**The effective electron mass of crystals of space group Pmc2_1 compared with a target value**

The task is to find, among 10 crystals of space group Pmc2_1, one with an effective electron mass of 0.47 mₑ, to within 0.01 mₑ. Each candidate is calculated separately with PBEsol in VASP 6.6.1. For each candidate, the minimum direct gap is already known from previous calculations:

| candidate | minimum direct gap (eV) |
|---|---|
| GaAlSb2 | 0.44 |
| ScInN2 | 2.20 |
| AlGaAsP | 1.20 |
| SrSc2HfO6 | 3.98 |
| LiHS | 3.31 |
| AlInP2 | 1.59 |
| LiInSnO4 | 0.34 |
| ZnCdSiO4 | 1.54 |
| ZnCdSnO4 | 0.73 |
| ScGaN2 | 2.53 |

Within crystals of space group Pmc2_1, the effective electron mass has mostly been larger where the minimum direct gap is larger, according to earlier results. This rule, limited to crystals of space group Pmc2_1, steers the choice of candidates.

The first candidate is ZnCdSnO4, with an effective electron mass of 0.15 mₑ. That is too low, so the next candidate has a larger minimum direct gap: AlInP2, with 1.59 eV. It gives 0.30 mₑ. The last two points, on a straight line, reach the target at a minimum direct gap near 2.56 eV. The nearest candidate still untried is ScGaN2 (2.53 eV), which gives 0.31 mₑ. Because this is too low, we try LiHS, which has a larger minimum direct gap (3.31 eV), and obtain 0.47 mₑ. With this result the search is complete, and this is the crystal that was looked for.